Matching a target Debye temperature among crystals of three elements

Which of 14 crystals of three elements has a Debye temperature of 258.19 K, within 10.00 K? The Debye temperature is calculated for one candidate at a time with MACE-MPA-0 in MACE 0.3.16. For each candidate, the mean nearest-neighbour distance is already known from earlier calculations. The values follow.

```
candidate     structure  mean nearest-neighbour distance (Å)
Fe5CuRh4           P4/m                                2.574
Nb2FePt3           R-3m                                2.659
VWO4             P2_1/c                                1.992
CsTaCl3        P6_3/mmc                                2.755
CoNi3Pd2             C2                                2.562
GdNiBi     half-Heusler                                2.831
SiGeSn2          P2_1/m                                2.496
AlGa4As5            I-4                                2.479
TiTaSi2            Immm                                2.590
HfTaSi             Ima2                                2.669
Zn4HgS5           I-4m2                                2.385
BaTiO3              R3m                                2.058
Zr3Hf4N7           R-3m                                2.259
CoAgSn2           P-3m1                                2.637
```

Among crystals of three elements, those with a larger mean nearest-neighbour distance mostly have a lower Debye temperature. Earlier results show this. The search uses it.

The search starts with Zn4HgS5. The result is 283.93 K. That is too high. The next candidate has a larger mean nearest-neighbour distance. It is AlGa4As5, at 2.479 Å, and it gives 307.42 K. This is a step away from the target, contrary to the rule of thumb. The mean nearest-neighbour distance of AlGa4As5 did not predict it well. The search continues. To lower the result, we selected TiTaSi2, whose mean nearest-neighbour distance of 2.590 Å was larger, and obtained 389.76 K. The result for TiTaSi2 moved away from the target, against the rule of thumb. So the mean nearest-neighbour distance is not all that counts. The search goes on. Since the result was too high, the next candidate was chosen with a larger mean nearest-neighbour distance. This was GdNiBi (2.831 Å), which gave 252.11 K. Its value meets the target of 258.19 K. This is the crystal that was looked for.